The task is to determine the biaxial strain in the (0001) plane that brings the mean nearest-neighbour distance of SiGe (P-6m2) to 2.3880 Å, allowing a deviation of 0.0020 Å. Each run is a Tersoff calculation in LAMMPS. Consider only 0, +1.2, +2.4 and +3.6 %, since runs at any other setting are not possible here.

A first calculation at 0 % gives 2.3758 Å. The value so far is too low. Since stretching a crystal usually moves its atoms apart, the next setting is +2.4 %. It gives 2.3988 Å. Drawing a straight line through the last two results puts the target near +1.3 %. The closest setting available is +1.2 %. It gives 2.3871 Å. The value is accepted. In total, three runs were made.